To find the pressure at which Ni2CuSn (F-43m) has a Fermi velocity of 6.404 ×10⁵ m/s, within 0.010 ×10⁵ m/s, a series of PBEsol calculations was run in Quantum ESPRESSO 7.5. Runs can be performed at 0, 1.5, 3, 4.5 and 6 GPa, and at no settings in between.

At 0 GPa, the first calculation gives a value of 6.237 ×10⁵ m/s.

The opening run sat at one end of the available settings, and the value it produced was too low. The remaining candidates all lie on one side, so 3 GPa comes next. Its result is 6.355 ×10⁵ m/s.

A linear estimate from the last two results places the target near 4.2 GPa, so the next run is at 4.5 GPa, the closest available setting. It yields 6.407 ×10⁵ m/s.

That value is close enough to the target of 6.404 ×10⁵ m/s, and no further runs are needed.